### Finding the pressure at which CaSn2PbO6 (P4/mmm) reaches a wanted mean nearest-neighbour distance

Using Quantum ESPRESSO with PBEsol, we search for the pressure at which the mean nearest-neighbour distance of CaSn2PbO6 (P4/mmm) equals 2.16 Å, allowing 0.01 Å. Runs can be performed at 0, 5, 10, 15 and 20 GPa, but not at any intermediate setting.

Our first run is at 0 GPa and gives 2.18 Å.

Because pressure usually brings the atoms closer together, a value that is too high points toward 5 GPa. That run gives 2.16 Å. This matches the target of 2.16 Å within the tolerance, so the search ends.